### Finding the thickness of a film with (11-20) faces that gives TiRh (WC type) the mean nearest-neighbour distance we want

Our task is to find the thickness of a film with (11-20) faces at which TiRh (WC type) has a mean nearest-neighbour distance of 2.5539 Å, within 0.0006 Å. We shall do this by running PET-MAD-S 1.6 calculations in UPET. We are limited to a fixed set of settings here, namely 5.7, 7.1, 8.6 and 10 Å, so no other values can be chosen.

A first run at 8.6 Å returns 2.5640 Å. That is too high, and a single run cannot tell us which way to go, so we make a second run at 5.7 Å. It gives 2.5535 Å. That is close enough to the target of 2.5539 Å, and we can stop.